Which of 8 crystals that contain yttrium has a band gap of 1.251 eV, within 0.200 eV? Candidates are calculated one at a time with PBEsol in Quantum ESPRESSO 7.5.

For each candidate, the mean nearest-neighbour distance is already known from earlier calculations and is shown in the table.

| candidate | mean nearest-neighbour distance (Å) |
|---|---|
| YH3O3 (P6_3) | 1.183 |
| Y3AlO6 (Cm) | 2.010 |
| YPd2Pb (Heusler) | 2.935 |
| YSc5N6 (P-3m1) | 2.258 |
| Y5Ge3 (P6_3/mcm) | 2.933 |
| LaYH2O4 (P-1) | 1.633 |
| YCuSO (P-6m2) | 2.137 |
| YScGa2N4 (Pm) | 1.998 |

The choice was guided by earlier results for crystals that contain yttrium, in which a larger mean nearest-neighbour distance mostly comes with a smaller band gap. Y3AlO6 is calculated first. Its band gap is 3.782 eV. Because the result is too high, Y5Ge3 is calculated next, as its mean nearest-neighbour distance of 2.933 Å is larger. It gives 0.000 eV. The value is below the target, and YSc5N6, with a smaller mean nearest-neighbour distance of 2.258 Å, is tried next. It gives 0.000 eV. The result is too low, so a crystal with a smaller mean nearest-neighbour distance is chosen next: YCuSO, with 2.137 Å. It gives 1.249 eV. Since the result agrees with 1.251 eV, this crystal is the one that was looked for.